A value of the pressure is sought for which SrGeO3 (cubic perovskite) has a density of 6.37 g/cm³, within 0.03 g/cm³. The density is calculated with MS2 using VASP. The available settings are restricted to 0, 5, 10 and 15 GPa.

The search is begun at 0 GPa, where 6.15 g/cm³ is found.

Because pressure raises the density, a value that is too low indicates on which side the search should continue. Accordingly, 10 GPa is tried next, and 6.46 g/cm³ is obtained.

On a straight line through the last two results the target lies near 7.1 GPa. This is approximated by 5 GPa, which gives 6.31 g/cm³.

Between the neighbouring settings 5 GPa and 10 GPa no further setting is available, and the target of 6.37 g/cm³ falls between their results. Neither result is within the tolerance. The best approximation is 6.31 g/cm³, obtained at 5 GPa. By interpolation along a straight line, the target would be reached at about 7.0 GPa.